Which of the 13 crystals that contain platinum has a basal-plane phonon-limited resistivity at 300 K of 17.13 μΩ cm, within 0.50 μΩ cm? To answer this, candidates were calculated one after another with r2SCAN in the unnamed code.

Prior calculations have established the Fermi velocity of all the candidates, and we summarise them as follows.

| candidate | mean Fermi velocity (×10⁵ m/s) |
|---|---|
| LiPt (WC type) | 9.27 |
| Pt3Re (I4/mmm) | 5.47 |
| MgNbPt2 (P4/mmm) | 6.23 |
| PtRh3 (I4/mmm) | 4.20 |
| NbPtIrRu (P4mm) | 4.36 |
| AuPt2 (I4/mmm) | 3.72 |
| TaAlCoPt (P4mm) | 3.77 |
| PtIr3 (P-6m2) | 4.31 |
| Au3Pt (P-6m2) | 9.67 |
| CuPt2 (CdI2 type) | 4.90 |
| Pd3Pt (P-6m2) | 2.63 |
| ZnPt (P4/mmm) | 11.95 |
| PtIr (R-3m) | 5.08 |

The selection relied on a trend seen in earlier results for crystals that contain platinum, in which a higher Fermi velocity usually accompanies a lower basal-plane phonon-limited resistivity at 300 K.

1. The initial candidate was ZnPt, whose basal-plane phonon-limited resistivity at 300 K came out at 3.70 μΩ cm.
2. With the result below the target, the search moved to CuPt2, whose Fermi velocity is lower at 4.90 ×10⁵ m/s, and obtained 6.13 μΩ cm.
3. Since the value was too low, Pd3Pt was calculated next, its Fermi velocity of 2.63 ×10⁵ m/s being lower. The result was 17.32 μΩ cm.

This crystal thus satisfies the target of 17.13 μΩ cm and concludes the search.